The aim is to find the thickness of a film with (100) faces at which the work function of HfSi (Pnma) reaches 3.235 eV, within 0.020 eV, using PBEsol calculations in VASP 6.6.1. At present, the calculations can be carried out at 3.4, 6.8, 10.2 and 13.6 Å only.

The search begins at 6.8 Å, which gives 2.928 eV.

As the value is below the target and the direction is not yet known, a run at 3.4 Å follows. The result is 3.240 eV.

With this result inside the tolerance, no further runs are needed.